At which share of Hf replaced by Y does the distance to the site's neighbours of HfO2 (Pca2_1) reach 2.148 Å, within 0.007 Å? Calculations with r2SCAN in the unnamed plane-wave code answer this question. Only the following settings are available for the runs: 0, 6.25, 12.5 and 25 %.

A first run at 25 % results in 2.297 Å. A value that is too high, from a first run at an extreme setting, leaves settings on one side only. Next in line was 6.25 %, which gave 2.277 Å. Right direction, not far enough. Going further, to 0 %, gives 2.149 Å. Since the result falls within the tolerance of the target, the search ends.